The aim is to locate the biaxial strain in the (100) plane for which the minimum direct gap of ZnBeTeSe (Pmm2) comes to 2.095 eV within 0.020 eV, using G0W0@PBE in VASP 6.6.1. These calculations start from structures that had already been relaxed with PBE+D3(BJ). The calculations can only be done at 0, +1.2, +2.4 and +3.6 %, not at values in between.

The search begins at +1.2 %, which gives 2.200 eV. That is higher than wanted. To find out in which direction to move, a second run was done at +2.4 %, with the result 2.090 eV. That falls within the tolerance, so no further runs are needed.